Out of 9 crystals of space group Cmmm that contain fluorine, we look for one with a minimum direct gap of 1.75 eV, within 0.20 eV, and compute the minimum direct gap one candidate at a time with PBE in GPAW 26.7.0. The structures we start from come out of an earlier relaxation with PBEsol, not with the method used here.

We start with what we have, the mean atomic mass of every candidate:

<table>
<tr><th>candidate</th><th>mean atomic mass (u)</th></tr>
<tr><td>K2YTe2F</td><td>74</td></tr>
<tr><td>KAl2TlF8</td><td>37</td></tr>
<tr><td>AgPF4</td><td>36</td></tr>
<tr><td>AgAsF4</td><td>43</td></tr>
<tr><td>ZnCdF4</td><td>42</td></tr>
<tr><td>AgSbF4</td><td>51</td></tr>
<tr><td>AgBiF4</td><td>65</td></tr>
<tr><td>RbKAl2F8</td><td>28</td></tr>
<tr><td>Na2YTe2F</td><td>68</td></tr>
</table>

Earlier results for crystals of space group Cmmm that contain fluorine show that those with a higher mean atomic mass mostly have a smaller minimum direct gap. We use that to pick which candidate to try.

We start with RbKAl2F8, and its minimum direct gap comes out at 7.30 eV. That is too high, so we pick a crystal with a higher mean atomic mass: Na2YTe2F, at 68 u, which gives 1.30 eV. A straight line through the last two results puts the target at a mean atomic mass of about 65 u. Of the crystals left, AgBiF4 comes nearest, at 65 u, and gives 1.54 eV. That is too low, so we pick a crystal with a lower mean atomic mass: AgSbF4, at 51 u, which gives 1.69 eV. So this is the crystal we are looking for, and we stop after four runs.